Using VASP 6.6.1 with PBE+D3(BJ), we calculate the effective hole mass of 13 crystals of three elements one by one until one comes to 0.7 mₑ, within 0.1 mₑ. Structures used here come from earlier relaxations with PBEsol.

Earlier calculations already provide the minimum direct gap for every candidate, listed here.

<table>
<tr><th>candidate</th><th>structure</th><th>minimum direct gap (eV)</th></tr>
<tr><td>Si3GeO8</td><td>C2</td><td>4.62</td></tr>
<tr><td>BaLi4N2</td><td>I4_1/amd</td><td>1.09</td></tr>
<tr><td>Cd2As3I</td><td>C2/c</td><td>1.15</td></tr>
<tr><td>Cu2ICl</td><td>P3m1</td><td>0.57</td></tr>
<tr><td>Cu5BrCl4</td><td>I4/mmm</td><td>1.44</td></tr>
<tr><td>MgZnO2</td><td>Cm</td><td>1.97</td></tr>
<tr><td>Zn5Se4S</td><td>R3m</td><td>1.41</td></tr>
<tr><td>K6ICl5</td><td>Cmmm</td><td>4.64</td></tr>
<tr><td>Mg5TeS4</td><td>R3m</td><td>1.22</td></tr>
<tr><td>Ag5BrCl4</td><td>I4/mmm</td><td>2.32</td></tr>
<tr><td>AlGa2As3</td><td>P-4m2</td><td>0.82</td></tr>
<tr><td>SrCa2F6</td><td>P-3m1</td><td>7.37</td></tr>
<tr><td>CdHg2Te3</td><td>C2</td><td>0.63</td></tr>
</table>

In earlier results for crystals of three elements, the minimum direct gap and the effective hole mass mostly rose together, with a larger minimum direct gap matching a larger effective hole mass. This informs which candidate comes next.

We begin with Cd2As3I, which gives 0.5 mₑ.

The value is short of the target, so we pick Cu5BrCl4, whose minimum direct gap is larger at 1.44 eV. The calculation gives 0.7 mₑ.

This is within the tolerance, so this crystal is the one sought.